This section seeks, among 14 crystals that contain tungsten, a crystal whose mean nearest-neighbour distance equals 2.6613 Å to within 0.0300 Å, with each candidate calculated in turn using r2SCAN as implemented in VASP 6.6.1.

The table below lists the candidates together with their mean atomic mass, which is already known.

```
candidate  structure  mean atomic mass (u)
Ag4WMoO8       F-43m                 59.95
W5Mo2C7           Cm                 85.37
NbWAsC          Pmma                 90.92
WPb2O5          C2/m                 84.78
WB4             Immm                 45.42
TiRu2W        P4/mmm                108.46
RuW             R-3m                142.45
VW2N3           Amm2                 76.77
NbW2MoSi8       P2/m                 65.10
KLaMgWO6       F-43m                 48.21
V2W2BC3           Cm                 64.55
W2SiGeO8         I-4                 49.70
ZnWSe4          Pnc2                 94.18
TiWSi2Ge2       P4mm                 72.19
```

Among crystals that contain tungsten, a higher mean atomic mass has mostly gone together with a larger mean nearest-neighbour distance in earlier results, which provides a guide for the search.

The first crystal calculated is RuW, which gives 2.7542 Å. Because the value exceeds the target, TiRu2W is tried next, since its mean atomic mass of 108.46 u is lower. It returns 2.6409 Å. The search therefore ends with this crystal, which matches the target of 2.6613 Å after two runs.